The task is to find which of 12 crystals of space group P4/nmm has a formation energy of −2.43 eV/atom, within 0.09 eV/atom. Single-candidate runs with PBEsol in ABINIT 10.8.3 are used. For each candidate, the mean nearest-neighbour distance from earlier calculations is as follows.

```
candidate  mean nearest-neighbour distance (Å)
LaAgSb2                                  3.005
CaNiBN                                   1.825
TiAl                                     2.809
TiAg                                     2.824
LaAl2Ag                                  2.995
Li2TiGeO5                                1.806
TaNbC2                                   2.212
LaAgPb2                                  3.134
Li2TiSiO5                                1.741
LaNiBN                                   1.880
TaMoN                                    2.169
SrCaH4                                   2.403
```

Earlier results for crystals of space group P4/nmm show that those with a larger mean nearest-neighbour distance mostly have a higher formation energy. This guides the choice of candidates.

The first candidate is TiAg. Its formation energy comes out as −0.08 eV/atom. Too high. Moving to a smaller mean nearest-neighbour distance, Li2TiSiO5 (1.741 Å) is calculated next and gives −2.80 eV/atom. The straight line through the two latest results reaches the target near a mean nearest-neighbour distance of 1.888 Å. The nearest candidate left is LaNiBN, at 1.880 Å, which gives −1.05 eV/atom. From the last two results, a linear estimate places the target at a mean nearest-neighbour distance of about 1.770 Å. The candidate nearest to this is Li2TiGeO5, with a mean nearest-neighbour distance of 1.806 Å. It gives −2.39 eV/atom. With a deviation from −2.43 eV/atom inside the tolerance, this crystal is the one sought.